The target is a bulk modulus of 132 GPa, within 6 GPa. The candidates are 10 crystals of three elements. They are calculated one after the other with PET-OMAD-S in UPET 0.3.1. The table lists the volume per atom of each candidate from earlier calculations.

```
candidate          volume per atom (Å³)
VPt2Si3 (Pmc2_1)                  14.08
ZrSO (P2_13)                      15.22
LiIn2Pt (Heusler)                 17.27
K5Br2Cl3 (R-3m)                   32.23
Mg2FeH6 (Fm-3m)                    7.07
ScPd2Sn (Heusler)                 17.08
ScZrRu2 (P4/mmm)                  16.28
Co4Si3Ge (R3)                     10.87
In2BiAs (I-42d)                   32.66
GePb2C (P3m1)                     24.60
```

Among crystals of three elements, those with a larger volume per atom mostly have a lower bulk modulus. We use this trend to choose the next candidate.

In2BiAs is calculated first and gives 42 GPa. The result is below the target, so we pick a crystal with a smaller volume per atom. This is LiIn2Pt, with 17.27 Å³. It yields 94 GPa. The value falls short. A smaller volume per atom should help, so Co4Si3Ge (10.87 Å³) is next. It gives 214 GPa. A linear estimate from the last two results points to a volume per atom of about 15.24 Å³. The closest candidate left is ZrSO, with 15.22 Å³. Its result is 136 GPa. This crystal meets the target. No further candidates are needed.